# Adjustment of strain along [100] under uniaxial stress for a prescribed uniaxial stress of FeCo3Ni3Ru (P-4m2)

For FeCo3Ni3Ru (P-4m2), the strain along [100] under uniaxial stress is to be found at which the uniaxial stress equals 1.6 GPa to within 0.3 GPa. The question is answered by calculations with MACE-MPA-0, using MACE. No settings other than -2, -1, +1 and +2 % were considered in the calculations.

The value obtained in the first run, at -1 %, is -1.6 GPa.

The next run used +1 %, which gave 1.7 GPa. This setting was chosen on the side indicated by physics, since more stretching needs more tensile stress and the preceding value was too low.

The deviation from the target is within the tolerance. The search was therefore closed.